## C (diamond): finding the right strain along [111] under uniaxial stress for a target uniaxial stress

Looking for the strain along [111] under uniaxial stress that puts the uniaxial stress of C (diamond) at -15.13 GPa to within 3.00 GPa, using LCBOP calculations in LAMMPS. The available settings are limited to -2.4, -1.2, +1.2 and +2.4 %, and the answer must be sought among these.

First run at +1.2 %: 13.92 GPa.

The value so far is too high. Since more stretching needs more tensile stress, the next run uses -2.4 %, which gives -34.34 GPa.

Drawing a straight line through the last two points puts the target near -1.0 %. So next is -1.2 %: -15.70 GPa.

That matches -15.13 GPa within the tolerance. Search finished.